Search among tin-doped crystals for a target substitution energy

The aim was to find, among 8 tin-doped crystals, one whose substitution energy is 0.25 eV to within 0.03 eV. I used MACE-MPA-0 in MACE and calculated one candidate at a time. Earlier calculations give the change in volume per atom of all candidates, as listed below.

```
candidate   crystal structure                      defect  change in volume (%)
Al3Ru2                 I4/mmm  Sn-doped, cell of 25 atoms                  1.61
Cs2AlAgCl6              Fm-3m  Sn-doped, cell of 40 atoms                  5.74
Al2SbP                    R3m  Sn-doped, cell of 28 atoms                  0.13
FeSb3                    Im-3  Sn-doped, cell of 32 atoms                  0.09
InCuTe2                 I-42d  Sn-doped, cell of 32 atoms                  0.43
LiGa2Pt               Heusler  Sn-doped, cell of 32 atoms                  1.99
Ga2AgAsSe2              I-4m2  Sn-doped, cell of 30 atoms                  1.42
Ga2In4As5P               P3m1  Sn-doped, cell of 36 atoms                  1.16
```

For tin-doped crystals, earlier results indicate that a larger change in volume per atom mostly goes with a higher substitution energy, and I chose the candidates with this in mind. The first candidate is Sn-doped Al2SbP, and its substitution energy comes out as 0.73 eV. That is too high, so I turned next to a crystal with a smaller change in volume per atom: Sn-doped FeSb3, whose change in volume per atom is 0.09 %. It gives 0.27 eV. This is the crystal sought, with a value that matches 0.25 eV within the tolerance.